The task is to find the biaxial strain in the (001) plane at which KBaZrNbO6 (F-43m) has a density of 5.41 g/cm³, to within 0.01 g/cm³. Calculations with PBEsol, run in VASP 6.6.1, are used for this. Calculations are available only at the following settings: -0.8, 0, +0.8 and +1.6 %.

The search starts at 0 %. The result there is 5.54 g/cm³. The value so far is too high. Since stretching a crystal usually lowers its density, the next setting is +0.8 %, which gives 5.47 g/cm³.

A straight line through the last two runs reaches the target at about +1.49 %. The nearest available setting is +1.6 %, which gives 5.40 g/cm³. This meets the target of 5.41 g/cm³ within the tolerance. The search is complete.

The table that follows summarizes every run above, ordered as performed.

```
strain (%),density (g/cm³)
0,5.54
0.8,5.47
1.6,5.40
```